### Strain along [1-100] under uniaxial stress required for a target uniaxial stress in Co (hcp)

Calculations with r2SCAN in the unnamed plane-wave code were used to find the strain along [1-100] under uniaxial stress at which the uniaxial stress of Co (hcp) came to -1.8 GPa, to within 0.4 GPa. Runs were available for -2, -1, +1 and +2 %, and only for these.

Starting at +1 %, the calculation returned 2.1 GPa. It is known that more stretching needs more tensile stress. With the value too high, -2 % was chosen next and gave -3.2 GPa. A straight line through the last two runs reached the target at about -1.2 %. The nearest available setting was -1 %, which gave -1.9 GPa. The result lay within the tolerance of the target, so no further runs were made.